Using VASP at the PBEsol level, we search for the strain along [100] under uniaxial stress at which the transverse strain of YScTi2O7 (C2) equals 0.9 % within 0.1 %. The available runs are restricted to settings of -2, -1, +1 and +2 %.

A first calculation is made at +2 %, giving -0.9 %. The value obtained so far is too low. Since a crystal that is stretched in one direction usually shrinks across it, the next run used -1 %, which gave 0.5 %. A linear estimate based on the last two runs places the target near -1.9 %. The closest available setting is -2 %, which yields 0.9 %. The value thus meets the target of 0.9 % within the stated tolerance, and the search ends here after three runs.

The table below lists each of the runs discussed, in the order of execution.

```
strain (%)  transverse strain (%)
2                            -0.9
-1                            0.5
-2                            0.9
```